We sought the biaxial strain in the (0001) plane at which the strain normal to the plane of Ga5InSbAs5 (P3m1) reaches -0.5 %, within 0.1 %, using r2SCAN calculations in VASP 6.6.1. Runs are available at -2.4, -1.2, +1.2 and +2.4 % and at no other settings.

The initial setting of -1.2 % results in 0.5 %. The current value is too high. As a crystal that is stretched in a plane usually gets thinner across it, the appropriate next setting is +2.4 %, and this yields -0.9 %. A linear estimate based on the last two points places the target near +1.4 %. We therefore ran at +1.2 %, the closest setting available, and obtained -0.5 %. With the target of -0.5 % now matched within the tolerance, the search ends after three runs.